There are 8 candidates, all crystals that contain titanium. The goal is a density of 7.83 g/cm³, with a tolerance of 0.30 g/cm³. Calculations use PBEsol in the unnamed code, one crystal at a time. For every candidate, the mean atomic mass is already known:

```
candidate         structure  mean atomic mass (u)
ZrTiSnPbO6              R3m                 56.10
ZrTiPb2O6              Pmm2                 64.95
Ca2TiSnO6            P4/mmm                 34.27
TiAlRhRu               P4mm                 69.71
Hf2Ti4TaNbO16          Imm2                 44.93
TiW3                   Cmmm                149.85
TiAu                 P4/nmm                122.42
TiNiSi         half-Heusler                 44.88
```

Among crystals that contain titanium, a higher mean atomic mass mostly goes with a higher density. Earlier results show this. The choice of candidate follows it.

The first candidate is TiNiSi. Its density comes out at 5.33 g/cm³. This undershoots. The search turns to TiAlRhRu, whose mean atomic mass is higher at 69.71 u. The result is 8.43 g/cm³. A straight line through the last two results points to a mean atomic mass of roughly 64.90 u. Among those left, ZrTiPb2O6 is nearest with 64.95 u. Its result is 7.94 g/cm³. This crystal fits the requirement. No further candidates are needed.